## Finding the biaxial strain in the (001) plane at which Ti2N (rutile) reaches a target density

The task is to bring the density of Ti2N (rutile) to 5.112 g/cm³, within 0.009 g/cm³, by changing the biaxial strain in the (001) plane. Each run is an r2SCAN calculation in VASP. We can only run the calculation at -2.4, -1.6, -0.8 and 0 %. No other settings are available.

At 0 %, the first run gives 4.927 g/cm³. So far the result is too low. Because stretching a crystal usually lowers its density, the next setting is −0.8 %. It gives 4.987 g/cm³.

We draw a straight line through the last two results. It meets the target near −2.47 %. We run at −2.4 %, the closest setting, and get 5.108 g/cm³. This is close enough to 5.112 g/cm³. The search ends after three runs.